On the choice of strain along [001] under uniaxial stress that gives ZrTiO4 (Pmmm) a desired density

For ZrTiO4 (Pmmm), the aim is to find the strain along [001] under uniaxial stress at which the density comes to 4.73 g/cm³ within 0.01 g/cm³. Calculations with PET-MAD-S 1.6, carried out in UPET, settle the matter. The search is confined to the settings -1, 0, +1 and +2 %, since these are the only ones at which a run can be made.

Starting at 0 %, one obtains 4.81 g/cm³. It is known that stretching a crystal usually lowers its density. With the current value too high, this fixes the side on which the search must continue, and the run with +2 % returned 4.74 g/cm³. The value is within the tolerance, so the search stops at this point.